**Selection from crystals of space group Cm that contain nitrogen for a given Debye temperature**

Search among 16 crystals of space group Cm that contain nitrogen for a Debye temperature of 544 K within 8 K, calculating one candidate at a time with MACE-MPA-0 in MACE 0.3.16.

The candidates, with mean atomic mass as already known:

\begin{tabular}{lr}
\hline
candidate & mean atomic mass (u) \\
\hline
Zr3Ti3WN7 & 49.94 \\
Sc2AlGa3N6 & 34.18 \\
ZrHfTa2Nb2N6 & 75.12 \\
Al3GaIn2N6 & 38.70 \\
ZrTa3Nb2N3 & 95.77 \\
Y3ScGaInN6 & 48.35 \\
ScAlIn4N6 & 51.27 \\
Ga3BAs3N & 57.34 \\
Al2GaIn3N6 & 46.02 \\
Al3AsPN & 33.47 \\
TiTaNb5N7 & 56.53 \\
Sc3AlIn3N7 & 43.17 \\
HfTaNb5N7 & 65.86 \\
ZrTaNb5N7 & 59.63 \\
YAlGaN3 & 37.94 \\
LuY3Si6N8O6 & 34.09 \\
\hline
\end{tabular}

For crystals of space group Cm that contain nitrogen, earlier results link a higher mean atomic mass mostly to a lower Debye temperature, which guides the next choice.

Start with LuY3Si6N8O6. Its Debye temperature is 638 K.

This is too high, so a crystal with a higher mean atomic mass is taken next: Zr3Ti3WN7, whose mean atomic mass is 49.94 u. It gives 543 K.

This crystal lies within tolerance of the target, and the search is complete.